## Finding the pressure that gives Cd2Sn2TeS3 (Pmmm) a target density

Search over pressure for Cd2Sn2TeS3 (Pmmm), target density 6.175 g/cm³ within 0.020 g/cm³, using SevenNet-l3i5 in SevenNet. Only 0, 1, 2, 3 and 4 GPa are available as settings.

First run at 0 GPa: 5.808 g/cm³. The value is too low. Since pressure raises the density, the next setting is 2 GPa, which gives 6.002 g/cm³. The last two points, joined by a straight line, give about 3.8 GPa. Closest available is 4 GPa, giving 6.177 g/cm³. This is within tolerance, and the search ends after three runs.